We search 8 crystals that contain tin for one with an effective hole mass of 1.07 mₑ, within 0.05 mₑ, computing candidates one by one with SCAN in VASP 6.6.1. Prior to these calculations, each structure was relaxed using PBE.

For each candidate, the band gap from earlier calculations is as follows.

```
candidate      structure  band gap (eV)
HfSn5C6             P31m            1.8
Li2ZnSnS4         Pmn2_1            2.2
Mg2SiSnN4            I-4            2.4
Si2GeSnO8           Cmmm            2.8
ZrTiSn2O6           P4mm            1.9
GeSn2Te2Se          P3m1            0.4
SnC2O6              C222            2.6
Hf4SiGeSn2O16       Pmmm            2.4
```

For crystals that contain tin, earlier results mostly pair a larger band gap with a larger effective hole mass. Candidates are picked with this in mind.

1. Starting from Li2ZnSnS4, the calculated effective hole mass is 0.79 mₑ.
2. Since the result falls short, the next pick has a larger band gap: Mg2SiSnN4 at 2.4 eV, yielding 1.09 mₑ.

Here the search ends, since this is the crystal that was looked for.